## Finding the pressure that gives Si2GeSnO8 (Immm) the wanted maximum zone-centre phonon frequency without LO shift

Using PBEsol in VASP, we look for the pressure at which Si2GeSnO8 (Immm) reaches a maximum zone-centre phonon frequency without LO shift of 909.8 cm⁻¹, allowing 3.0 cm⁻¹ either way. Only a fixed set of settings is available for runs, namely 0, 3, 6, 9 and 12 GPa.

At 0 GPa, the first calculation gives 878.1 cm⁻¹.

With the first run at one end of the range and its value too low, the remaining choices all lie on one side. Running 3 GPa gives 893.8 cm⁻¹.

Drawing a straight line through the last two results puts the target near 6.1 GPa. We run the closest setting, 6 GPa, and get 909.0 cm⁻¹.

That lands within the tolerance, so we are done after three runs.